Which of 14 crystals of four elements has a formation energy of −1.16 eV/atom, within a tolerance of 0.07 eV/atom? To answer this, the formation energy is computed for each candidate in turn with r2SCAN in GPAW. The mean atomic mass of each candidate is already known and is listed in the following table.

```
candidate          mean atomic mass (u)
Rb4B4Se9S3 (P1)                      60
BaSrCdP2 (Cmc2_1)                    80
MnFeBi2O6 (R-3)                      62
BaAlGeH (P3m1)                       59
NiCu4AgSn2 (Pm)                      82
NbSi2BiO8 (I-4m2)                    41
SiGeSn2O8 (Immm)                     39
ZrTiCN (P4/mmm)                      41
Al8CoNi4Pt (P2/m)                    50
ZrHfTi2N4 (Cmme)                     53
SrCaSn2Se6 (Imm2)                    84
ZnAl2GeO6 (P-6m2)                    29
HfTi2SiC4 (P3m1)                     44
PtRuSiGe (Pmn2_1)                    99
```

In crystals of four elements, a higher mean atomic mass has usually been associated with a higher formation energy. This observation, limited to crystals of four elements, guides the order in which candidates are examined. The search begins with ZrHfTi2N4, for which the calculation gives −1.89 eV/atom. This result is too low, so a crystal with a higher mean atomic mass is taken next: BaSrCdP2, whose mean atomic mass is 80 u. It gives −1.11 eV/atom. Accordingly, this is the crystal sought, and no further candidates need to be examined.